To find which of 13 crystals of two elements reaches a minimum direct gap of 2.4 eV within 0.1 eV, the minimum direct gap is calculated for one candidate after another with LDA in GPAW. All calculations start from structures previously relaxed with r2SCAN+D3(BJ).

The mean atomic mass of each candidate is already known and is listed below.

| candidate | structure | mean atomic mass (u) |
|---|---|---|
| PCl5 | P4/nmm | 34.70 |
| BeCl2 | Ibam | 26.64 |
| P2O3 | Fd-3m | 21.99 |
| HgS | P3_221 | 116.33 |
| RuO4 | P-43n | 33.01 |
| InSe | R3m | 96.90 |
| SeO2 | Aea2 | 36.99 |
| InS | P6_3/mmc | 73.44 |
| CdCl2 | R-3m | 61.10 |
| ZrS2 | P6_3mc | 51.78 |
| Sb2O3 | Fd-3m | 58.30 |
| BSe | R-3m | 44.89 |
| Te2C | Cmce | 89.07 |

The choice follows a trend seen in earlier results for crystals of two elements: where the mean atomic mass is higher, the minimum direct gap is mostly smaller.

1. First calculated: SeO2, at 1.9 eV.
2. The value is below the target, so BeCl2 comes next. Its mean atomic mass, 26.64 u, is lower, and its result is 6.4 eV.
3. A straight line through the last two results puts the target at a mean atomic mass of about 35.84 u. Of the remaining candidates, PCl5 comes nearest, with 34.70 u. It gives 0.9 eV.
4. From the last two points, a linear estimate points to a mean atomic mass of roughly 32.50 u. RuO4, with 33.01 u, is the nearest candidate left. Its result is 2.3 eV.

This is the crystal sought, and the search ends.